The question is which of 10 crystals of three elements has a Debye temperature within 10 K of 523 K. Calculations with PBEsol in the unnamed plane-wave code are made for one candidate after another.

Earlier calculations give the volume per atom of every candidate. These values are collected in the table below.

```
candidate,volume per atom (Å³)
Hg2SnS3 (P-3m1),21.143
GeSn4Te5 (I4),30.160
Na3ClF2 (C2/m),15.649
Ta2Si3Ge (P4mm),14.763
Rb4Br3Cl (Im-3m),32.759
BaTiO3 (P6_3/mmc),12.955
Ga2CdTe4 (I-4),31.380
GeSnO4 (P2_1/c),9.885
AgPdSn (I4/mmm),18.191
Nb2AsP (Imm2),16.343
```

Earlier results for crystals of three elements show that those with a larger volume per atom mostly have a lower Debye temperature. This guides the choice of candidates. The first candidate, Ga2CdTe4, gives 182 K. A result that is too low calls for a smaller volume per atom. The candidate Na3ClF2 has 15.649 Å³. It yields 324 K. Being below the target, this calls for a candidate with a smaller volume per atom. GeSnO4, at 9.885 Å³, gives 628 K. Line through the last two results: volume per atom ≈ 11.876 Å³. Nearest candidate left is BaTiO3 at 12.955 Å³. It gives 523 K. The result meets the target of 523 K within the tolerance. This crystal is the one sought, and the search ends after four runs.